The search covers 13 germanium-doped crystals and looks for a substitution energy of 0.99 eV, allowing 0.10 eV. Candidates are calculated singly with MACE-MPA-0, using MACE.

As a starting point, the workflow draws on earlier calculations of the distance to the site's neighbours, listed here for every candidate.

<table>
<tr><th>candidate</th><th>crystal structure</th><th>defect</th><th>mean distance to neighbours (Å)</th></tr>
<tr><td>Mo3Sb7</td><td>Im-3m</td><td>Ge-doped, cell of 40 atoms</td><td>2.868</td></tr>
<tr><td>WSi2</td><td>I4/mmm</td><td>Ge-doped, cell of 27 atoms</td><td>2.646</td></tr>
<tr><td>SiO2</td><td>P3_121</td><td>Ge-doped, cell of 27 atoms</td><td>1.748</td></tr>
<tr><td>La2AlGaO6</td><td>R-3</td><td>Ge-doped, cell of 40 atoms</td><td>1.931</td></tr>
<tr><td>Ga2In5As7</td><td>R3m</td><td>Ge-doped, cell of 42 atoms</td><td>2.626</td></tr>
<tr><td>KNbO3</td><td>Amm2</td><td>Ge-doped, cell of 40 atoms</td><td>2.009</td></tr>
<tr><td>AlN</td><td>wurtzite</td><td>Ge-doped, −1.5% biaxial strain in the (0001) plane, cell of 36 atoms</td><td>1.890</td></tr>
<tr><td>LiGa2Pd</td><td>Heusler</td><td>Ge-doped, cell of 32 atoms</td><td>2.692</td></tr>
<tr><td>GaAlAs2</td><td>Cm</td><td>Ge-doped, cell of 24 atoms</td><td>2.473</td></tr>
<tr><td>Al5AsP4</td><td>R3m</td><td>Ge-doped, cell of 30 atoms</td><td>2.461</td></tr>
<tr><td>In2Si2O7</td><td>C2/m</td><td>Ge-doped, cell of 33 atoms</td><td>1.970</td></tr>
<tr><td>TaNbAl6</td><td>C2/m</td><td>Ge-doped, cell of 24 atoms</td><td>2.811</td></tr>
<tr><td>CrAlB3</td><td>Cm</td><td>Ge-doped, cell of 30 atoms</td><td>2.066</td></tr>
</table>

For germanium-doped crystals, a larger distance to the site's neighbours has mostly been found together with a lower substitution energy in earlier results. The search uses this to decide which candidate to calculate next.

For Ge-doped Al5AsP4, the first crystal calculated, the substitution energy is 1.87 eV.

With the last result too high, Ge-doped LiGa2Pd is chosen next for its larger distance to the site's neighbours of 2.692 Å. Its calculation gives 0.42 eV.

A linear estimate based on the last two results points to a distance to the site's neighbours of about 2.601 Å, so Ge-doped Ga2In5As7, whose distance to the site's neighbours of 2.626 Å is nearest among those left, is calculated next. It gives 1.06 eV.

This crystal satisfies the target within the tolerance, which ends the search after three runs.